The target is a minimum direct gap of 1.65 eV for Sb2Se3 (Pnma), within 0.01 eV. The setting to vary is the biaxial strain in the (010) plane. Each run uses TASK in GPAW. A separate relaxation with HSE06+D3 gave the crystal structures. Only the following settings can be computed: -3, -2, -1 and 0 %.

The search begins at -3 %. This gives 1.44 eV. An extreme setting was tried first. The value there is too low. Only one direction is left open. Setting -1 % is run next. It yields 1.61 eV. The direction was right, the step too short. We go on to 0 %. The value is 1.67 eV. No available setting meets the target of 1.65 eV. It falls between the results for -1 % and 0 %. These two settings are neighbours. Neither is close enough. The nearer one is 0 % at 1.67 eV. Linear interpolation puts the target near -0.3 %.